Which biaxial strain in the (11-20) plane gives Ba2ZrVS6 (P-3m1) the wanted strain normal to the plane

At which biaxial strain in the (11-20) plane does the strain normal to the plane of Ba2ZrVS6 (P-3m1) reach -0.8 %, within 0.1 %? We answer this with PBE calculations in VASP. Runs are restricted to -1.5, -0.75, +0.75 and +1.5 %, and no other settings can be requested.

At -0.75 %, the calculation gives 0.5 %. The value so far is too high. Since a crystal that is stretched in a plane usually gets thinner across it, the next setting is +0.75 %, which gives -0.4 %.

A straight line through the last two runs reaches the target at about +1.42 %. The nearest available setting is +1.5 %, which gives -0.8 %. That is close enough to the target of -0.8 %, and no further runs are needed.